This entry searches 10 crystals of space group I4mm for a formation energy of -1.6535 eV/atom within 0.1000 eV/atom, calculating one candidate at a time by rev-vdW-DF2 in VASP 6.6.1. Earlier calculations give the following values of mean nearest-neighbour distance for the candidates.

| candidate | mean nearest-neighbour distance (Å) |
|---|---|
| TiMnPbO4 | 2.005 |
| La4Sn3PbO4 | 2.636 |
| LaAl3Ag | 2.700 |
| InCuAg | 2.762 |
| LaAl3Pt | 2.632 |
| LaAl3Hg | 2.760 |
| InCuSn | 2.863 |
| InCuSi | 2.664 |
| CdGe2SnO4 | 2.095 |
| La4SnPb3O4 | 2.656 |

Earlier results for crystals of space group I4mm show that those with a larger mean nearest-neighbour distance mostly have a higher formation energy, and I use this to guide the choice.

The first candidate is LaAl3Pt, and its formation energy comes out as -0.8727 eV/atom.

The value exceeds the target. Next comes CdGe2SnO4, with a smaller mean nearest-neighbour distance of 2.095 Å, and it gives -1.1996 eV/atom.

Since the result lies above the target, I choose a candidate with a smaller mean nearest-neighbour distance. It is TiMnPbO4 (2.005 Å), and the result is -1.9559 eV/atom.

The search ends without a match. From the results so far and the rule that guided the search, the wanted crystal should have a mean nearest-neighbour distance between 2.005 Å and 2.095 Å, but none of the untried candidates falls in that range. The closest result was that of TiMnPbO4, at -1.9559 eV/atom.